Finding the biaxial strain in the (0001) plane that gives InBPN (P3m1) a set mean nearest-neighbour distance

The task was to find the biaxial strain in the (0001) plane that brought the mean nearest-neighbour distance of InBPN (P3m1) to 1.810 Å, within 0.001 Å. Calculations were done with PBEsol in VASP. The available runs covered -2.4, -1.6, -0.8 and 0 % and no other settings.

The search began at 0 %, with a result of 1.815 Å. The result so far was too high. It is known that stretching a crystal usually moves its atoms apart, so -0.8 % was chosen next and gave 1.810 Å. This was within the tolerance, and the search ended after two runs.